Selecting from crystals of space group P3m1 by transverse speed of sound

This brief records a search among 13 crystals of space group P3m1 for a transverse speed of sound of 2.382 km/s (tolerance 0.060 km/s). Each candidate is calculated in turn with MACE at the MACE-MPA-0 level.

Values of the volume per atom, known from earlier calculations, are listed for all candidates below.

| candidate | volume per atom (Å³) |
|---|---|
| NiAuSnBi | 21.797 |
| EuZn2AsP | 20.944 |
| V2Ni6Si3Ge | 11.754 |
| Nb2WCN2 | 10.739 |
| LiCrAsI | 22.425 |
| Ba2SrTi3O9 | 13.098 |
| CoCuPt | 13.245 |
| HfWN | 13.551 |
| Zn3HgSe2S2 | 23.634 |
| HfTaC | 14.958 |
| Hf3Ta3Al2C4 | 14.181 |
| Ge11C | 21.587 |
| Cd4Te2SeS | 32.429 |

Earlier results for crystals of space group P3m1 show that those with a larger volume per atom mostly have a lower transverse speed of sound. This relation guides the choice of the next candidate. For the first candidate, Cd4Te2SeS, the transverse speed of sound comes out as 1.589 km/s. The last value being too low, Zn3HgSe2S2 follows, with a smaller volume per atom of 23.634 Å³. It returns 2.105 km/s. On a linear estimate from the last two results, a volume per atom of roughly 18.913 Å³ is required. The nearest remaining candidate is EuZn2AsP, at 20.944 Å³, which yields 2.294 km/s. The result is too low, so a crystal with a smaller volume per atom is taken next: HfTaC, with a volume per atom of 14.958 Å³. It gives 2.341 km/s. This crystal therefore meets the requirement, and the search concludes after four runs.